A crystal with a density of 5.950 g/cm³, within 0.400 g/cm³, is sought among 13 crystals of space group P-3m1. One candidate at a time is calculated with PBE in VASP 6.6.1. For all candidates, the mean atomic mass is known in advance, as listed below.

| candidate | mean atomic mass (u) |
|---|---|
| Si5P3 | 29 |
| Re2Sb3 | 148 |
| Y2Be2N | 42 |
| Ta2N | 125 |
| B3As2 | 36 |
| LiH | 4 |
| Ti2RuC3 | 39 |
| NaZrO2 | 37 |
| ZrTi2N3 | 38 |
| Si2P | 29 |
| MgCdSe2 | 74 |
| Mg4Se | 35 |
| Sb5Se | 115 |

We rely on a trend found in earlier results for crystals of space group P-3m1. A higher mean atomic mass there mostly comes with a higher density. This trend informs which candidate to try.

1. Candidate 1 is Si2P. Its density is 2.294 g/cm³.
2. The result is below the target. A higher mean atomic mass is chosen next: MgCdSe2, with 74 u, which gives 5.451 g/cm³.
3. Since the value is too low, Sb5Se is taken next for its higher mean atomic mass of 115 u. The result is 6.079 g/cm³.

This crystal meets the target within the tolerance. The search is complete.